### Screening crystals of three elements for a target electronic permittivity

The task is to find, among 11 crystals of three elements, a crystal whose electronic permittivity is 3.186 to within 0.090. Each candidate is calculated separately using the unnamed code with r2SCAN.

I start from earlier calculations, which give the band gap for every candidate:

| candidate | band gap (eV) |
|---|---|
| Li2HCl (R-3m) | 4.7 |
| Ba3As2O8 (R-3m) | 5.2 |
| Zr3HfO8 (P-42m) | 4.7 |
| Al2GaN3 (P6_3mc) | 3.8 |
| LaTa3O9 (Pnma) | 3.3 |
| NbAlO4 (C2/m) | 4.0 |
| Al2AsP (F-43m) | 1.8 |
| ThGeO4 (I4_1/amd) | 4.7 |
| K2MgH4 (I4/mmm) | 4.0 |
| HfSiO4 (F-43m) | 5.3 |
| TaInO4 (P2/c) | 4.3 |

Among crystals of three elements, earlier results show that a larger band gap mostly goes with a lower electronic permittivity. I let this guide which candidate to try.

1. First I calculated Al2GaN3, and the electronic permittivity is 4.565.
2. Above target, so the next candidate is Li2HCl, with a larger band gap of 4.7 eV. It gives 3.144.

With this result, I have found the crystal I was looking for, after two runs.